The aim here is to find the biaxial strain in the (001) plane that gives Ga3AlAs4 (P-43m) a volume per atom of 22.12 Å³, within 0.06 Å³. I ran the calculations with RPBE+D4 in the unnamed code. Runs can be done at -1.2, 0, +1.2 and +2.4 % and at no other setting.

At 0 %, the first run gave 22.29 Å³.

The current value is too high. Stretching a crystal usually gives it more volume, so I chose -1.2 % as the next setting. It gave 22.01 Å³.

This search ended without a match. -1.2 % and 0 % are next to each other among the available settings, and their results enclose 22.12 Å³, yet both fall outside the tolerance. I record -1.2 % as the closest, with 22.01 Å³. Interpolating linearly between them puts the target at about -0.7 %.